Search for the strain along [110] under uniaxial stress that gives ZrO2 (P4_2/nmc) the wanted band gap

For ZrO2 (P4_2/nmc), the strain along [110] under uniaxial stress was sought at which the calculated band gap equals 3.88 eV within 0.01 eV. All runs used PBE in SIESTA. At -0.5, 0, +0.5 and +1 %, and at no other setting, runs could be performed.

At 0 %, the initial value is 3.93 eV. This is above the target, and since a single run does not show which direction to take, a second run follows at +1 %, giving 3.84 eV. From a straight line through the two most recent results, the target should be met at roughly +0.56 %. At +0.5 %, the nearest available setting, the result is 3.89 eV. The result meets the target of 3.88 eV within the tolerance, which ends the search.